# The volume per atom of crystals that contain lead and a search for a target value

Which of 9 crystals that contain lead has a volume per atom of 14.9 Å³, within 0.7 Å³? We calculate the volume per atom with r2SCAN in VASP, one candidate at a time. For each candidate we already know the mean atomic mass. The table lists it.

| candidate | mean atomic mass (u) |
|---|---|
| Pb4Te2SeS (Pm) | 149.38 |
| WPb2O5 (C2/m) | 84.78 |
| MgPbSeS (P-6m2) | 85.63 |
| PbO2 (Pbcn) | 79.73 |
| PbS (rock salt) | 119.63 |
| BaTi2PbO6 (Pmm2) | 53.63 |
| ZrNb2Pb3O9 (P4/mmm) | 69.51 |
| MgPbSeS (Pmm2) | 85.63 |
| SnPbTeSe (P4/nmm) | 133.12 |

Earlier results for crystals that contain lead link the two properties: a higher mean atomic mass mostly comes with a larger volume per atom. This holds for crystals that contain lead, and we use it to guide the choice.

First up is BaTi2PbO6, with a volume per atom of 12.9 Å³. The result is too low. We move to a higher mean atomic mass and take ZrNb2Pb3O9 (69.51 u). It gives 13.7 Å³. Too low. The next candidate should have a higher mean atomic mass. We choose PbO2, whose mean atomic mass is 79.73 u, and get 13.8 Å³. This is too low, so we go to a crystal with a higher mean atomic mass. That is WPb2O5, with 84.78 u. Its result is 17.7 Å³. So far the results point to a window. The wanted crystal should have its mean atomic mass between 79.73 u and 84.78 u. That follows from the data and from the rule we searched by. But no untried candidate sits in that window, so the search closes empty. Closest so far: PbO2, with 13.8 Å³.